**Which biaxial strain in the (100) plane gives Mg3BN3 (P4/mmm) the volume per atom I wanted**

At what biaxial strain in the (100) plane does Mg3BN3 (P4/mmm) reach a volume per atom of 10.763 Å³, within 0.020 Å³? I worked it out with WC calculations in SIESTA. The only settings I can do runs at are -0.75, 0, +0.75 and +1.5 %.

My first run was at +0.75 %, which gives 11.047 Å³. At this point the value is too high. Since stretching a crystal usually gives it more volume, I moved to -0.75 %, which gave 10.768 Å³. -0.75 % meets the target with 10.768 Å³, so I stopped there after two runs.